# Searching among crystals of space group C222 for a crystal with a given minimum direct gap

The task is to pick from 9 crystals of space group C222 one whose minimum direct gap is 3.897 eV, to within 0.090 eV. I run PBE calculations in ABINIT 10.8.3 for one candidate after another. The table below shows the volume per atom for every candidate, taken from earlier calculations.

| candidate | volume per atom (Å³) |
|---|---|
| HfTi2O6 | 21.574 |
| Ge2SnO6 | 18.620 |
| Si2GeO6 | 14.820 |
| Ti2GeO6 | 19.174 |
| SnC2O6 | 12.274 |
| Hf2GeO6 | 22.168 |
| ZrTi3O8 | 12.399 |
| Ti2SnO6 | 21.316 |
| ZrHfTi2O8 | 13.030 |

Earlier results for crystals of space group C222 show that those with a larger volume per atom mostly have a larger minimum direct gap. I use this to choose the next candidate.

For Ge2SnO6, my first candidate, I obtain 2.434 eV. The result is below the target. Next I try Hf2GeO6, whose volume per atom is larger (22.168 Å³), and obtain 4.515 eV. The straight line through the last two results crosses the target at a volume per atom of about 21.114 Å³. I therefore calculate Ti2SnO6 (21.316 Å³), which gives 3.465 eV. I draw a straight line through the last two results. It meets the target at a volume per atom near 21.667 Å³, so I take HfTi2O6, with 21.574 Å³, and get 3.859 eV. This crystal meets the requirement, and the search ends.